Among 12 crystals of space group P6_3/mmc, we look for one with a linear thermal expansion coefficient at 300 K of 7 ×10⁻⁶/K within 1 ×10⁻⁶/K. PBEsol calculations in Quantum ESPRESSO 7.5 handle one candidate after the other. Earlier calculations give the formation energy of each candidate, listed below.

| candidate | formation energy (eV/atom) |
|---|---|
| ScAuO2 | -2.2731 |
| InCuO2 | -1.1811 |
| K3P | -0.2271 |
| RbAuTe | -0.6047 |
| LiNbO2 | -2.5120 |
| LiNbS2 | -1.4323 |
| HfAlPd2 | -0.8465 |
| CuScO2 | -2.4294 |
| LiZn3 | -0.1517 |
| AlCuO2 | -2.1196 |
| GaCuO2 | -1.3830 |
| KNbO2 | -2.2231 |

Among crystals of space group P6_3/mmc, a higher formation energy mostly goes with a larger linear thermal expansion coefficient at 300 K, according to earlier results. The search uses this to pick candidates.

The search begins with ScAuO2, which gives 5 ×10⁻⁶/K.

Too low, so we choose AlCuO2, whose formation energy is higher at -2.1196 eV/atom. Its result is 6 ×10⁻⁶/K.

The result falls within the tolerance of the target, so this crystal is the one sought, found after two runs.